## Finding a target volume per atom among crystals of space group P4/mmm

This search looked among 14 crystals of space group P4/mmm for one with a volume per atom of 13.56 Å³, within 0.60 Å³. Candidates were calculated one after another using PBEsol in VASP 6.6.1. Known values of mean atomic mass for the candidates are listed below.

| candidate | mean atomic mass (u) |
|---|---|
| MnFe3N | 47.3 |
| Al3CoCu2 | 44.5 |
| Li4BN2Cl | 12.8 |
| LaTiAl2O6 | 33.7 |
| Re6GeSnC2 | 133.3 |
| In2AgN | 87.9 |
| YPbS2 | 90.1 |
| NiCu9Pt2 | 85.1 |
| CaTi3O6 | 28.0 |
| Ti3Pd5 | 84.5 |
| Rb2LiBiCl6 | 60.0 |
| Mg2ZrTiO6 | 28.4 |
| LaPdPb2 | 164.9 |
| La2HgGeO6 | 64.7 |

Candidates were chosen using a trend seen in earlier results for crystals of space group P4/mmm, where a higher mean atomic mass mostly came with a larger volume per atom. The first calculation, for Al3CoCu2, gave a volume per atom of 12.34 Å³. Being too low, this pointed to a crystal with a higher mean atomic mass. The choice was MnFe3N, with 47.3 u, and it gave 10.27 Å³. Against expectation from the mean atomic mass, the result for MnFe3N moved away from the target. The search continued with other candidates. To raise the value, a higher mean atomic mass was needed. La2HgGeO6, with a mean atomic mass of 64.7 u, came next and gave 13.59 Å³. This crystal satisfied the target within the tolerance, and no further candidates were checked.